Which of 12 crystals with the antifluorite structure has a maximum zone-centre phonon frequency without LO shift of 213.24 cm⁻¹, within 8.00 cm⁻¹? Runs with PET-OMat-S in UPET test one candidate at a time. The mean atomic mass is already known for each candidate:

```json
[
  {"candidate": "In2Pt", "mean atomic mass (u)": 141.57},
  {"candidate": "Ni2Si", "mean atomic mass (u)": 48.49},
  {"candidate": "In2Au", "mean atomic mass (u)": 142.20},
  {"candidate": "In2Ir", "mean atomic mass (u)": 140.62},
  {"candidate": "Al2Ni", "mean atomic mass (u)": 37.55},
  {"candidate": "In2Cu", "mean atomic mass (u)": 97.73},
  {"candidate": "In2Ag", "mean atomic mass (u)": 112.50},
  {"candidate": "Ta2Ni", "mean atomic mass (u)": 140.20},
  {"candidate": "Ga2Pt", "mean atomic mass (u)": 111.51},
  {"candidate": "Al2Ru", "mean atomic mass (u)": 51.68},
  {"candidate": "V2Co", "mean atomic mass (u)": 53.61},
  {"candidate": "Hg2Pt", "mean atomic mass (u)": 198.75}
]
```

Earlier data on crystals with the antifluorite structure: mean atomic mass and maximum zone-centre phonon frequency without LO shift mostly move in opposite directions. So a higher mean atomic mass points to a lower maximum zone-centre phonon frequency without LO shift. This guides the selection.

Al2Ni is calculated first. The maximum zone-centre phonon frequency without LO shift is 298.46 cm⁻¹. This is too high. The next choice is In2Cu, whose mean atomic mass is higher, at 97.73 u. It gives 139.18 cm⁻¹. A straight line through the last two results puts the target at a mean atomic mass of about 69.75 u. Of the candidates left, V2Co comes nearest with 53.61 u, and it gives 218.60 cm⁻¹. The result is within the tolerance. This crystal is the answer. The search took three runs.